Finding the strain along [010] under uniaxial stress at which ZrS3 (P2_1/m) reaches a target volume per atom

I ask at which strain along [010] under uniaxial stress the volume per atom of ZrS3 (P2_1/m) reaches 21.25 Å³, within 0.03 Å³, and answer this with rVV10 calculations in the unnamed code. The settings available to me were -3, -1.5, 0, +1.5 and +3 %, and I have no results in between.

I begin at 0 %, where I find 21.41 Å³. At this point my result was too high. It is known that stretching a crystal usually gives it more volume, so the next setting I chose was -3 %, and it yielded 21.08 Å³. The last two runs, joined by a straight line, put the target at roughly -1.5 %. At -1.5 %, the nearest available setting, I find 21.25 Å³. This matches the target of 21.25 Å³ within the tolerance, so I stopped the search after three runs.